Using r2SCAN in GPAW 26.7.0, we calculate the volume per atom of AuHg2Bi (F-43m) at several values of the pressure until it reaches 23.62 Å³, within 0.09 Å³. Calculations are available only at 0, 1.5, 3 and 6 GPa, so the answer has to be chosen from among these settings.

We begin at 0 GPa and obtain 24.13 Å³.

We know that pressure lowers the volume per atom. With the value so far too high, this tells us to continue with 1.5 GPa, and that run yields 23.59 Å³.

The search is finished after two runs, since 23.59 Å³ at 1.5 GPa meets the target of 23.62 Å³.

Interpolating between the runs, we estimate that a value of exactly 23.62 Å³ would lie at about 1.42 GPa.